# Finding the biaxial strain in the (10-10) plane that gives GaIn3Se4 (P3m1) a chosen mean nearest-neighbour distance

We want to know at which biaxial strain in the (10-10) plane the mean nearest-neighbour distance of GaIn3Se4 (P3m1) reaches 2.603 Å, within 0.001 Å. We answer this with MACE-MPA-0+D3(BJ) calculations in MACE 0.3.16. Runs are available at -2, -1, 0, +1 and +2 % and at no other settings.

The search opens with a run at 0 %, which gives 2.616 Å. The value obtained so far is too high. Since stretching a crystal usually moves its atoms apart, the next run uses −1 %, which gives 2.610 Å.

At −2 %, the available setting closest to the linear estimate of −2.2 % from the last two runs, the result is 2.603 Å. This is within the tolerance, so the search is complete.

Below is a summary of all runs described in this section, in the order in which they were carried out.

| strain (%) | mean nearest-neighbour distance (Å) |
|---|---|
| 0 | 2.616 |
| −1 | 2.610 |
| −2 | 2.603 |